Biaxial strain in the (001) plane as a means of setting the volume per atom of WMo (Cmmm)

The aim is to find the biaxial strain in the (001) plane at which WMo (Cmmm) has a volume per atom of 15.4 Å³, to within 0.1 Å³. Calculations were carried out with revTPSS in VASP. Results can be obtained at -4.5, -3, -1.5 and 0 %, but not at intermediate or further settings.

The value obtained at −4.5 %, the starting point, is 14.9 Å³. So far the value is too low. It is known that stretching a crystal usually gives it more volume. The search therefore continues with −3 %, and the result is 15.1 Å³. Moving in the same direction, the search continues at −1.5 %, as the previous step fell short. The result is 15.4 Å³. The run at −1.5 %, giving 15.4 Å³, lies within the tolerance, which ends the search after three runs.